The question: at which biaxial strain in the (0001) plane does the density of In3AsP2 (P3m1) reach 4.89 g/cm³, within 0.01 g/cm³? Calculations with SevenNet-l3i5 in SevenNet answer it. Runs are available only at -1.5, -1, -0.5 and 0 %.

First run: at 0 %, the result is 4.85 g/cm³. So far the value is too low. We know that stretching a crystal usually lowers its density. The search therefore moves to -0.5 %. The result is 4.89 g/cm³. This falls within the tolerance. No further runs are needed.